Target: a substitution energy of 2.9 eV, within 0.1 eV, among 11 vanadium-doped crystals. Candidates are calculated one at a time with r2SCAN+D3(BJ) in VASP. Change in volume per atom from earlier calculations, by candidate:

```
candidate,crystal structure,defect,change in volume (%)
ZrPt2Se6,P-3m1,"V-doped, cell of 36 atoms",-2.672
ZrHf3Se3S5,Cm,"V-doped, cell of 24 atoms",-2.114
Mo4Se5S3,P3m1,"V-doped, cell of 36 atoms",-0.635
WMoSeS3,P3m1,"V-doped, cell of 24 atoms",-1.100
ZrSe2,CdI2 type,"V-doped, cell of 27 atoms",-2.681
WMoTe2Se2,P3m1,"V-doped, cell of 24 atoms",-0.545
HfTiS4,P3m1,"V-doped, cell of 24 atoms",-0.796
NbWSe3S,P3m1,"V-doped, cell of 24 atoms",-0.013
SiS2,CdI2 type,"V-doped, cell of 27 atoms",0.385
TiSnS4,P-3m1,"V-doped, cell of 24 atoms",-0.836
TiTe2,CdI2 type,"V-doped, cell of 27 atoms",-0.460
```

For vanadium-doped crystals, earlier results indicate that substitution energies mostly fall as changes in volume per atom rise. Candidates are chosen accordingly.

Starting with V-doped Mo4Se5S3, the calculation gives 0.0 eV. Below target. V-doped ZrSe2, whose change in volume per atom is smaller at −2.681 %, gives 2.9 eV. This crystal matches the target of 2.9 eV. The search ends after two runs.